Which of the crystals that contain aluminium has the wanted elastic constant C13?

Which of 11 crystals that contain aluminium has an elastic constant C13 of 30 GPa, within 4 GPa? I calculate the elastic constant C13 with PET-OMAD-S in UPET, one candidate at a time.

Earlier calculations give the formation energy of each candidate, listed in the table below.

```
candidate           formation energy (eV/atom)
Al2CuRh (P4/mmm)                       -0.6614
Al4In3Sb4As3 (R3m)                     -0.1602
Al2Ga3BN6 (P3m1)                       -0.8380
Ti2NbAl10W3 (P4mm)                     -0.2052
NbAlRu2 (P4/mmm)                       -0.5674
ZrNb3Al2C2 (P3m1)                      -0.6130
Al3Ga2BSb6 (P3m1)                       0.0587
Al2InPt (P-3m1)                        -0.4265
BaAlGeH (P3m1)                         -0.5544
Al2CdTe4 (I-4)                         -0.4027
Al5AsP4 (I-4m2)                        -0.5383
```

Earlier results for crystals that contain aluminium show that those with a higher formation energy mostly have a lower elastic constant C13. I use this to guide my choice.

First I calculate Ti2NbAl10W3, which gives 90 GPa. Since the value is too high, I choose a crystal with a higher formation energy, namely Al3Ga2BSb6 at 0.0587 eV/atom. Its result is 27 GPa. That matches the target of 30 GPa, and I stop after two runs.